We are looking for a crystal among 15 crystals of space group F-43m with a density of 7.331 g/cm³, give or take 0.300 g/cm³. Each candidate is calculated in turn with PET-OMat-S in UPET.

We already have the mean atomic mass for each candidate, so we list it here:

| candidate | mean atomic mass (u) |
|---|---|
| AlNiAg2 | 75.35 |
| SrZrVPbO6 | 53.30 |
| BaZrPt4 | 168.15 |
| TiCu4Mo | 66.33 |
| MgCdCo4O8 | 35.75 |
| ScPd5 | 96.18 |
| AlCo4Mo | 59.78 |
| ScHfCo4 | 76.53 |
| CsLiMoS4 | 52.01 |
| HfInFeCo | 102.02 |
| Na2InTl | 91.30 |
| Ag2AuBi | 155.42 |
| FeCoPt2 | 126.23 |
| ZnAg2Ge | 88.44 |
| TaMnAlCo | 80.45 |

Earlier results for crystals of space group F-43m show that those with a higher mean atomic mass mostly have a higher density. We use that to pick the next candidate.

1. The first candidate is CsLiMoS4, and its density comes out as 2.098 g/cm³.
2. The result is below the target, so we move to a higher mean atomic mass and try HfInFeCo, at 102.02 u. It gives 11.213 g/cm³.
3. Drawing a straight line through the last two points, the target should be near a mean atomic mass of 80.72 u. We take TaMnAlCo (80.45 u), the nearest one left, and get 10.217 g/cm³.
4. Too high, so the next candidate should have a lower mean atomic mass. We take SrZrVPbO6 (53.30 u) and get 6.673 g/cm³.
5. A straight line through the last two results puts the target at a mean atomic mass of about 58.34 u. Of the candidates left, AlCo4Mo comes nearest (59.78 u), and it gives 8.420 g/cm³.

We stopped here without a match. Going by the results so far and the rule we searched with, the crystal we want should have a mean atomic mass between 53.30 u and 59.78 u, but none of the untried candidates falls in that range. The closest we got was SrZrVPbO6, at 6.673 g/cm³.